The 8 crystals of space group P-3m1 that contain nitrogen considered here are calculated one at a time with PET-OMat-S in UPET, until one gives a longitudinal speed of sound of 8.54 km/s within 0.07 km/s. For all candidates the mean atomic mass is available in advance:

| candidate | mean atomic mass (u) |
|---|---|
| ZrHf2WN4 | 86.0 |
| Zr2NbCN2 | 52.6 |
| Zr2CrCN2 | 45.7 |
| TiTaCrN3 | 53.8 |
| TiVCrN3 | 32.1 |
| TiNbCrN3 | 39.1 |
| WMoN2 | 77.0 |
| YSc2N3 | 36.8 |

In earlier results for crystals of space group P-3m1 that contain nitrogen, those with a higher mean atomic mass have mostly shown a lower longitudinal speed of sound. The search makes use of this.

For Zr2CrCN2, the first candidate, the longitudinal speed of sound comes out at 8.15 km/s. The value lies below the target, so YSc2N3, whose mean atomic mass of 36.8 u is lower, is calculated next, giving 8.54 km/s. This crystal meets the target within the tolerance and is the one sought, found after two runs.